Which pressure brings ZrHfO4 (P4/mmm) to the target minimum direct gap?

Here we search for the pressure at which the minimum direct gap of ZrHfO4 (P4/mmm) equals 3.380 eV to within 0.004 eV, using PBE in GPAW. The workflow supports runs at 0, 2, 4 and 8 GPa and at no other settings.

The starting point is 0 GPa, with a result of 3.356 eV. A first run at the outermost setting gave a value that was too low. The only way to go from there is toward the other end, so we tried 4 GPa next and got 3.400 eV. Following a straight line through the last two runs, the target falls at about 2.2 GPa. So the next run is at 2 GPa, the nearest available setting, giving 3.378 eV. That is within the tolerance, so the search stops here.